## Step by step: screening crystals of space group P-3m1 for their phonon-limited resistivity at 300 K

Which of 9 crystals of space group P-3m1 has a phonon-limited resistivity at 300 K of 13 μΩ cm, within 1 μΩ cm? We calculate the phonon-limited resistivity at 300 K with r2SCAN in the unnamed plane-wave code, one candidate at a time.

The following table collects the Drude plasma energy of each candidate from earlier calculations.

| candidate | Drude plasma energy (eV) |
|---|---|
| PdPtTe4 | 4.395 |
| Al3Ni2Rh | 6.287 |
| Al3Ni2 | 5.376 |
| Ir3Si2 | 6.538 |
| HfTa2C3 | 6.188 |
| HfNb2C3 | 5.300 |
| W2Mo | 7.824 |
| TiNb2C3 | 6.179 |
| HfV2C3 | 3.815 |

Earlier results for crystals of space group P-3m1 show that those with a higher Drude plasma energy mostly have a lower phonon-limited resistivity at 300 K. We can use this to guide our choice.

To begin, we take HfTa2C3, which gives 21 μΩ cm. Too high. The next candidate should have a higher Drude plasma energy, so we take Ir3Si2, at 6.538 eV, and get 4 μΩ cm. If the Drude plasma energy and the result were linked by a straight line, the target would sit at about 6.353 eV. We choose Al3Ni2Rh, whose Drude plasma energy of 6.287 eV is closest, and get 11 μΩ cm. The search is now finished, and it has not found the crystal we were after. From the rule behind the search and the values computed so far, the Drude plasma energy should fall between 6.188 eV and 6.287 eV. Checking the remaining candidates shows that none of them is in this range. The nearest result came from Al3Ni2Rh, at 11 μΩ cm.